## Share of Ga replaced by Al needed for a chosen mean nearest-neighbour distance in Ga6In2As5N3 (Pm)

This search finds the share of Ga replaced by Al for which the mean nearest-neighbour distance of Ga6In2As5N3 (Pm) equals 2.159 Å within 0.001 Å. Calculations: PET-MAD-S 1.6, UPET 0.3.1. The available settings are 0, 33.3, 66.7, 83.3 and 100 %. No other settings can be run.

First run: 100 %, giving 2.129 Å. After a first run at the end of the range that came out too low, only one direction is left. 83.3 % gives 2.130 Å. Still short of the target. We go on to 66.7 %, which gives 2.135 Å. The last step went the right way but not far enough. The next run, at 0 %, gives 2.159 Å. The result meets the tolerance. We stop here.

The following table gives every run in sequence.

<table>
<tr><th>share replaced (%)</th><th>mean nearest-neighbour distance (Å)</th></tr>
<tr><td>100</td><td>2.129</td></tr>
<tr><td>83.3</td><td>2.130</td></tr>
<tr><td>66.7</td><td>2.135</td></tr>
<tr><td>0</td><td>2.159</td></tr>
</table>